Target: a band gap of 1.968 eV for HfTi2Pb3O9 (P-3m1), within 0.009 eV, to be reached by adjusting the biaxial strain in the (10-10) plane. Runs use optB86b-vdW in VASP 6.6.1. Before these runs, all structures were relaxed using PBE. The settings open to us are limited to -3, -2, -1 and 0 %.

At 0 % the result is 2.139 eV. First run at an end of the range: too high. Remaining settings all lie on one side, and -2 % is next, with 2.022 eV. Drawing a straight line through the last two results puts the target near -2.9 %. Next run at -3 %, the nearest available, gives 1.963 eV. This is within the tolerance, so the search ends.